Search over biaxial strain in the (001) plane for a set volume per atom in Hf2AlNi2 (P4/mbm)

This search looks for the biaxial strain in the (001) plane giving Hf2AlNi2 (P4/mbm) a volume per atom of 16.206 Å³, with a tolerance of 0.020 Å³. Each run is a PBE calculation in VASP. The set-up allows -0.8, 0, +0.8 and +1.6 % only, so any answer has to come from one of these.

First run at 0 %: 16.087 Å³. Current result too low. Physically, stretching a crystal usually gives it more volume. That points towards +1.6 %, which returns 16.315 Å³.

The last two runs, joined by a straight line, point to roughly +0.84 %. Running at +0.8 %, the nearest available, gives 16.192 Å³. Inside the tolerance, so no further runs are needed. Three runs in all.